We look for the share of Zn replaced by Hg that brings the Debye temperature of ZnTe (zinc blende) to 194.2 K. A deviation of 4.0 K is allowed. The method is PBEsol, in VASP. The available settings are 0, 25, 50, 75 and 100 %, and no others.

The calculation at 75 % comes first. It gives 151.8 K. The result is too low. To find which way to go, the next run is at 100 %. It gives 138.1 K. This moved away from the target. So we go to the other side, to 50 %. The result is 171.0 K. From the last two runs, a straight line puts the target at about 15 %. The nearest setting is 25 %. There we get 192.8 K. The value lies within the tolerance, so we stop.

All runs described above are listed here in order.

\begin{tabular}{lr}
\hline
share replaced (\%) & elastic Debye temperature (K) \\
\hline
75 & 151.8 \\
100 & 138.1 \\
50 & 171.0 \\
25 & 192.8 \\
\hline
\end{tabular}